Which of 11 crystals of space group Imm2 has a mean nearest-neighbour distance of 2.394 Å, within 0.020 Å? We calculate the mean nearest-neighbour distance one candidate at a time with PBEsol in the unnamed code.

We already have the mean atomic mass for all candidates, as listed below.

```json
[
  {"candidate": "KLaCrO3", "mean atomic mass (u)": 46.33},
  {"candidate": "SiC", "mean atomic mass (u)": 20.05},
  {"candidate": "Al2Ga2InAs5", "mean atomic mass (u)": 68.28},
  {"candidate": "Ga3As2P", "mean atomic mass (u)": 65.00},
  {"candidate": "AlGa2SbN2", "mean atomic mass (u)": 52.70},
  {"candidate": "MgZn4S3O2", "mean atomic mass (u)": 41.40},
  {"candidate": "W4Si3Ge5", "mean atomic mass (u)": 98.56},
  {"candidate": "CoNiRuSi6", "mean atomic mass (u)": 43.02},
  {"candidate": "Ga5Sb2As3", "mean atomic mass (u)": 81.69},
  {"candidate": "Al5SbAs2P2", "mean atomic mass (u)": 46.85},
  {"candidate": "TiTaVC3", "mean atomic mass (u)": 52.63}
]
```

Earlier results give us a hint for crystals of space group Imm2. Those whose mean atomic mass is higher mostly have a mean nearest-neighbour distance that is larger, so we pick candidates with that in mind.

For KLaCrO3, the first candidate, we obtain 2.095 Å. Too low. We move to Ga3As2P, whose mean atomic mass is higher at 65.00 u, and get 2.388 Å. That lies close enough to 2.394 Å, so this is the crystal the search was meant to find.